The target is a minimum direct gap of 0.80 eV, with a tolerance of 0.10 eV, and the candidates are 9 crystals that contain indium. Their minimum direct gap is calculated one by one with HSEsol in VASP. Structural relaxation had been carried out with PBE before the properties were calculated. The table below lists the candidates together with their mean atomic mass, which is already known.

```
candidate  structure  mean atomic mass (u)
ScInN2           R3m                    47
In2O3           R-3c                    56
GaInO3      P6_3/mmc                    47
GaIn3N4         P3m1                    59
AlInO3           R32                    38
GaIn2As2P       P3m1                    80
Y2ScInN4       I-4m2                    49
GaIn3N4        P-43m                    59
GaInAsP         P3m1                    73
```

For crystals that contain indium, it is known from earlier results that the mean atomic mass and the minimum direct gap mostly move in opposite directions: those with a higher mean atomic mass tend to have a smaller minimum direct gap. This served as a guide in choosing.

As a starting point, ScInN2 is calculated, giving a minimum direct gap of 2.16 eV. This is too high, so a crystal with a higher mean atomic mass is tried next: GaIn3N4 (P3m1), whose mean atomic mass is 59 u. It gives 0.81 eV. With this result the search is complete: this crystal is the one that was looked for, and it took two runs to find it.